## Searching oxygen vacancies for a target defect formation energy

We want to find, among 9 oxygen vacancies, one with a defect formation energy of 5.37 eV, give or take 0.10 eV. Candidates are calculated one after another with PBEsol in GPAW 26.7.0.

The table below lists the maximum shift of a host atom for each candidate, taken from earlier calculations.

| candidate | crystal structure | defect | max. shift of a host atom (Å) |
|---|---|---|---|
| Si2CO6 | C2 | O vacancy (site 3 of 3), cell of 35 atoms | 0.36 |
| ScNb2InO8 | P2 | O vacancy (next to 1 In, 1 Nb and 1 Sc), cell of 23 atoms | 0.96 |
| SiO2 | P1 | O vacancy (site 1 of 8), cell of 23 atoms | 0.31 |
| ZrTiO4 | Pmc2_1 | O vacancy (next to 1 Ti and 2 Zr), cell of 23 atoms | 0.50 |
| SiGeSnO6 | P1 | O vacancy (site 1 of 6), cell of 26 atoms | 0.47 |
| YNbO4 | P2_1 | O vacancy (site 1 of 4), cell of 23 atoms | 0.16 |
| ZrHf2TiO8 | P-42m | O vacancy (3-fold site), cell of 23 atoms | 0.13 |
| Mg3CuO4 | Pm-3m | O vacancy (next to 6 Mg), cell of 31 atoms | 0.07 |
| Mg3ZnO4 | Pm-3m | O vacancy (next to 6 Mg), cell of 31 atoms | 0.02 |

For oxygen vacancies, previous results suggest that the defect formation energy is usually lower when the maximum shift of a host atom is larger. This steers the search.

The search begins with the O vacancy in SiO2, giving 1.34 eV. The result is too low. Choosing a smaller maximum shift of a host atom, we take the O vacancy in Mg3ZnO4, whose maximum shift of a host atom is 0.02 Å, and get 6.76 eV. The last two results, taken on a straight line, reach the target at a maximum shift of a host atom of approximately 0.09 Å. The candidate closest to this value is the O vacancy in Mg3CuO4 (0.07 Å), for which the result is 6.47 eV. This is above the target, so we move to a crystal with a larger maximum shift of a host atom, namely the O vacancy in YNbO4 (0.16 Å), which gives 5.36 eV. That makes this the crystal we were after, and the search is complete.